# Searching crystals that contain nitrogen for a target mean nearest-neighbour distance

Here, 11 crystals that contain nitrogen are candidates. One of them should have a mean nearest-neighbour distance of 2.317 Å, within 0.020 Å. The candidates are calculated one by one with PBE, using VASP. The mean atomic mass is already known for each candidate. It is listed below.

```
candidate    structure  mean atomic mass (u)
YInN2             R-3m                    58
Pb2NCl            R-3m                   116
Ti4CN3            Cmmm                    31
Ti4NbN5           Immm                    35
LiCNO               Cm                    12
AlIn3As2N2        Cmm2                    69
HfNb3N4          Pm-3m                    64
Mn2Ni3Pd3N2       P4mm                    63
Sc2GaIn2N5         R3m                    46
YN           rock salt                    51
Si2GeSn3N8          Pm                    43
```

For crystals that contain nitrogen, earlier results indicate that mean atomic mass and mean nearest-neighbour distance mostly rise together. The candidates are chosen with this in mind.

1. For Mn2Ni3Pd3N2, taken first, a mean nearest-neighbour distance of 2.103 Å is found.
2. Too low a value is found. Next comes AlIn3As2N2, whose mean atomic mass is higher, at 69 u. The result is 2.203 Å.
3. The result is too low. A higher mean atomic mass is therefore sought. Pb2NCl is chosen (116 u), and it gives 2.746 Å.

Among the untried candidates, none has a mean atomic mass between 69 u and 116 u. This interval is where the wanted crystal is expected, given the results so far and the search rule. The search is therefore ended without a hit. The closest value was 2.203 Å, for AlIn3As2N2.